**Reaching a wanted lattice parameter a in NaBr2F (P4/mmm): a scan of the pressure**

The question here is which pressure brings the lattice parameter a of NaBr2F (P4/mmm) to 3.49 Å within 0.01 Å. It is answered with LDA calculations in VASP. At settings other than 0, 0.5, 1 and 1.5 GPa, no runs could be done.

Starting at 1.5 GPa gives a value of 3.41 Å. Up to this point the value was too low. It is known that pressure usually shortens the lattice parameters, so the search moved to 0.5 GPa and obtained 3.46 Å.

A linear estimate from the last two runs puts the target at about -0.10 GPa, so the next run is at 0 GPa, the nearest setting available. It gives 3.48 Å. The difference from the target is within the tolerance, and the search was complete after three runs.